Which biaxial strain in the (010) plane gives CaZn2CdO4 (Amm2) a volume per atom of 15.35 Å³, to within 0.03 Å³? Calculations with PET-OMat-S+D3(BJ) in UPET 0.3.1 are used to find out. Consider only -1.5, 0, +1.5 and +3 %, since runs at any other setting are not possible here.

At 0 %, the calculation yields 15.08 Å³. The current result is too low. It is known that stretching a crystal usually gives it more volume. The search therefore moves to +1.5 %, which gives 15.25 Å³. The line through the two most recent results meets the target at roughly +2.4 %. Rounded to an available setting, this is +3 %, giving 15.41 Å³. The settings +1.5 % and +3 % are neighbours, and the target 15.35 Å³ lies between their results, but neither result is within the tolerance. The closer of the two is +3 %, with 15.41 Å³. Linear interpolation between the two results reaches the target at about +2.4 %.